Calculations with rev-vdW-DF2 (VASP 6.6.1) are used to find the share of Sn replaced by Ge that brings the volume per atom of Sn2O3 (R-3) to 14.55 Å³, within 0.20 Å³. Calculations are available only at the following settings: 0, 25, 50, 75 and 100 %.

The search starts at 0 %, giving 17.25 Å³. With the first result, obtained at the end of the range, exceeding the target, the remaining candidates all lie on one side. 25 % follows and yields 16.45 Å³.

A straight line through the last two runs reaches the target at about 84 %. The nearest available setting, 75 %, gives 14.66 Å³. As this is within tolerance of the target value, no further runs are needed.

The complete run sequence, in order of execution, is given below.

| share replaced (%) | volume per atom (Å³) |
|---|---|
| 0 | 17.25 |
| 25 | 16.45 |
| 75 | 14.66 |